# Search for a target basal-plane Drude plasma energy among crystals with the hcp structure

To find which of 10 crystals with the hcp structure reaches a basal-plane Drude plasma energy of 6.1 eV to within 0.2 eV, candidates were calculated in turn using AM05 as implemented in VASP 6.6.1. The table below lists the candidates together with their volume per atom, taken from earlier calculations.

```json
[
  {"candidate": "Sr", "volume per atom (Å³)": 53.840},
  {"candidate": "Mg", "volume per atom (Å³)": 22.565},
  {"candidate": "Ti", "volume per atom (Å³)": 16.740},
  {"candidate": "Zr", "volume per atom (Å³)": 22.507},
  {"candidate": "Os", "volume per atom (Å³)": 13.791},
  {"candidate": "Y", "volume per atom (Å³)": 31.623},
  {"candidate": "Tc", "volume per atom (Å³)": 13.893},
  {"candidate": "Ru", "volume per atom (Å³)": 13.229},
  {"candidate": "Hf", "volume per atom (Å³)": 21.558},
  {"candidate": "Be", "volume per atom (Å³)": 7.891}
]
```

Among crystals with the hcp structure, a larger volume per atom has in earlier results mostly gone with a lower basal-plane Drude plasma energy, which served as a guide in choosing the next candidate.

A calculation for Y, the first candidate, yields 3.4 eV. This is too low, so a crystal with a smaller volume per atom is taken next: Ti, with a volume per atom of 16.740 Å³. It gives 3.9 eV. Too low a value calls for a smaller volume per atom, so Be, with 7.891 Å³, follows and gives 6.2 eV. Its result meets the target of 6.1 eV within the tolerance, which identifies it as the crystal sought.